Our target is a formation energy of −0.186 eV/atom for Ga3InSb2As2 (Pm), within 0.002 eV/atom, and the setting to vary is the share of Ga replaced by Al. Each run is a PET-OMAD-S calculation in UPET. Any answer has to come from a short list, since runs are available at 0, 33.3, 66.7 and 100 % and nowhere in between.

Starting at 0 %, we obtain −0.173 eV/atom.
The search began at an extreme setting, and the result came out too high. That leaves settings on one side only. Trying 33.3 % next gives −0.187 eV/atom.
That is within the tolerance, so the search stops here.
An interpolation between the runs places the exact value of −0.186 eV/atom at about 30.9 %.